The question here is at which pressure the change in volume per atom of HfSnSe4 (P-4m2) reaches −2.13 %, within 0.10 %. We answer it with PBEsol calculations in VASP 6.6.1. Keep in mind that runs are possible only at 0.5, 1, 1.5 and 2 GPa, and at no other setting.

At 1 GPa, our first calculation comes out at −1.48 %.

The result is too high, and we need a second point to know which way to move. At 1.5 GPa we get −2.17 %. This is close enough to −2.13 %, and we can stop after two runs.